# A worked example: the mean nearest-neighbour distance of Gd2SeO2 (P-3m1) as a function of the strain along [11-20] under uniaxial stress

The task: find the strain along [11-20] under uniaxial stress at which Gd2SeO2 (P-3m1) has a mean nearest-neighbour distance of 2.4214 Å, give or take 0.0007 Å. Calculations with PBEsol, run in VASP 6.6.1, will answer it. In this tutorial, the only settings we can run are 0, +0.8, +1.6 and +2.4 %.

The first calculation, at +2.4 %, gives 2.4170 Å. With the first run at the end of the range and its value too low, the settings on one side are all that is left. The run with +1.6 % gives 2.4217 Å. This result is close enough to the target of 2.4214 Å, and the search stops here after two runs. For a finer answer, interpolation between the runs puts exactly 2.4214 Å at roughly +1.651 %.